# Choosing a crystal with a set band gap from a group of crystals of four elements

The task was to find which of 13 crystals of four elements had a band gap of 5.8 eV, within 0.1 eV. The band gap was calculated with r2SCAN+D3(BJ) in VASP for one candidate at a time. The crystal structures used here had been relaxed beforehand with PBEsol. The table below gives the mean atomic mass of every candidate, which was known before the search.

```json
[
  {"candidate": "MgZnCd2S4 (P3m1)", "mean atomic mass (u)": 55.34},
  {"candidate": "Al2In3SbAs4 (Cm)", "mean atomic mass (u)": 81.99},
  {"candidate": "AlInAsP (P3m1)", "mean atomic mass (u)": 61.92},
  {"candidate": "CuAgAuSn (P3m1)", "mean atomic mass (u)": 121.77},
  {"candidate": "In2SiGeO7 (Cm)", "mean atomic mass (u)": 40.21},
  {"candidate": "AlGaSbP (R3m)", "mean atomic mass (u)": 62.36},
  {"candidate": "Na4Li2ZnGa2 (Cm)", "mean atomic mass (u)": 34.52},
  {"candidate": "CsRbCd8As6 (P2/m)", "mean atomic mass (u)": 97.95},
  {"candidate": "Mg6SbAs2P (Fmm2)", "mean atomic mass (u)": 44.84},
  {"candidate": "BaSrP4O12 (P2/m)", "mean atomic mass (u)": 30.05},
  {"candidate": "Bi2TeCl2O (P-4m2)", "mean atomic mass (u)": 105.41},
  {"candidate": "Cd5HgSe4S2 (P3m1)", "mean atomic mass (u)": 95.22},
  {"candidate": "SiGeSb2O (Cc)", "mean atomic mass (u)": 72.05}
]
```

Earlier results showed a trend for crystals of four elements: those with a higher mean atomic mass mostly had a smaller band gap. This guided which candidate was tried. First, Cd5HgSe4S2 was calculated, giving a band gap of 0.6 eV. To bring the value up, a candidate with a lower mean atomic mass was needed. The choice was Na4Li2ZnGa2, at 34.52 u, and its result was 0.0 eV. With Na4Li2ZnGa2, the value moved away from the target instead of toward it. This showed that the mean atomic mass alone did not decide the result, and the search was continued. Since the result was below the target, I moved to a lower mean atomic mass and took BaSrP4O12 (30.05 u). This gave 5.8 eV. This identified the crystal that had been sought, so no more candidates were checked.